At which pressure does the Poisson's ratio of ScN (rock salt) reach 0.1985, within 0.0010? PBEsol calculations in VASP answer this. Only the settings 0, 1.5, 3 and 6 GPa can be computed.

At 6 GPa, the first run yields 0.2014.
Starting from an end of the range gave a value that was too high. All remaining settings lie on one side, and 3 GPa is next. The result is 0.1965.
Between 3 GPa and 6 GPa the result crosses 0.1985, yet neither setting falls within tolerance. The nearer of the two is 3 GPa, giving 0.1965. Interpolating linearly between them gives about 4.2 GPa for the target.